This search covers 9 crystals of space group P3m1. It seeks a Fermi velocity of 2.726 ×10⁵ m/s (tolerance 0.100 ×10⁵ m/s) and calculates it with r2SCAN in VASP for one candidate at a time. Structural relaxation used a different method, PBEsol.

Already available for all candidates is the mean atomic mass:

\begin{tabular}{lr}
\hline
candidate & mean atomic mass (u) \\
\hline
VFeC & 39.6 \\
NiAg & 83.3 \\
NbVN & 52.6 \\
Cu2AsBr & 70.5 \\
NiAgPdSn & 97.9 \\
NiSiN2 & 28.7 \\
TiSnS & 66.2 \\
InNiPdSn & 99.7 \\
HfCrN2 & 64.6 \\
\hline
\end{tabular}

Earlier results show a pattern for crystals of space group P3m1. Those with a higher mean atomic mass mostly also have a higher Fermi velocity, which guides the next pick.

The search starts with NbVN, which gives 4.727 ×10⁵ m/s.

The result exceeds the target, so the search moves to a lower mean atomic mass: NiSiN2 (28.7 u) yields 2.680 ×10⁵ m/s.

This is the crystal the search was for, and no further candidate is checked.